Finding the biaxial strain in the (100) plane that gives CsPbBrCl2 (P4/mmm) a chosen density

This search looks for the biaxial strain in the (100) plane that gives CsPbBrCl2 (P4/mmm) a density of 4.14 g/cm³. The tolerance is 0.02 g/cm³. Each run uses PBE in GPAW. The search is limited to -2.4, -1.2, 0, +1.2 and +2.4 %. Runs cannot be made at any other setting.

The first run is at −1.2 %. It gives 4.21 g/cm³.
The value so far is too high. It is known that stretching a crystal usually lowers its density. The next setting is therefore 0 %. It gives 4.13 g/cm³.
That is close enough to 4.14 g/cm³. No further runs are needed.